Among 15 crystals of space group F-43m, a crystal with a band gap of 4.74 eV, within 0.20 eV, is sought. Calculations with mBJ in VASP are carried out for one candidate after another. The geometries were taken from an earlier relaxation with PBE. The following table gives the known mean atomic mass of each candidate.

```json
[
  {"candidate": "K2MgSnO4", "mean atomic mass (u)": 35.7},
  {"candidate": "SrTiSnPbO6", "mean atomic mass (u)": 55.7},
  {"candidate": "HfSiO4", "mean atomic mass (u)": 45.1},
  {"candidate": "Al5AgS8", "mean atomic mass (u)": 35.7},
  {"candidate": "K2ZrZnO4", "mean atomic mass (u)": 37.3},
  {"candidate": "RbClO4", "mean atomic mass (u)": 30.8},
  {"candidate": "MgAl4SnO8", "mean atomic mass (u)": 27.1},
  {"candidate": "SiCO4", "mean atomic mass (u)": 17.3},
  {"candidate": "GaAlAs2", "mean atomic mass (u)": 61.6},
  {"candidate": "K2MgPbO4", "mean atomic mass (u)": 46.7},
  {"candidate": "ZnAl4CdO8", "mean atomic mass (u)": 29.6},
  {"candidate": "BaTiSnPbO6", "mean atomic mass (u)": 60.7},
  {"candidate": "MgZnAl4O8", "mean atomic mass (u)": 23.3},
  {"candidate": "BaSrTiSnO6", "mean atomic mass (u)": 48.8},
  {"candidate": "MgZnGa4O8", "mean atomic mass (u)": 35.5}
]
```

Among crystals of space group F-43m, a higher mean atomic mass has mostly been found together with a smaller band gap in earlier results, and the selection was guided accordingly. The calculation for the first candidate, BaSrTiSnO6, yields 3.34 eV. A crystal with a lower mean atomic mass is required, as the last value is too low. K2ZrZnO4, whose mean atomic mass is 37.3 u, yields 4.51 eV. The straight line through the two latest results indicates a mean atomic mass of about 35.0 u. Among those left, MgZnGa4O8, at 35.5 u, is nearest. It yields 4.62 eV. The target of 4.74 eV is matched within the tolerance by this crystal, and the search was closed after three runs.